# SiO2 (P3_221): finding the strain along [0001] under uniaxial stress that gives a wanted maximum zone-centre phonon frequency without LO shift

At what strain along [0001] under uniaxial stress does the maximum zone-centre phonon frequency without LO shift of SiO2 (P3_221) reach 1136.05 cm⁻¹, within 0.50 cm⁻¹? Calculations with PBEsol in VASP 6.6.1 were used to find out. Calculations are available only at the following settings: -2, -1, 0, +1 and +2 %.

The search begins at +1 %, which gives 1142.36 cm⁻¹. Too high so far, and one point is not enough to choose a direction. The second run, at +2 %, gives 1145.58 cm⁻¹. A straight-line estimate through the last two runs lands at about -1.0 %. Since -1 % is the nearest available setting, that was run next, giving 1138.18 cm⁻¹. From the last two runs, a linear estimate places the target at about -1.9 %. At -2 %, the closest available setting, the result is 1136.11 cm⁻¹. This is within the tolerance of the target, so the search stops here after four runs.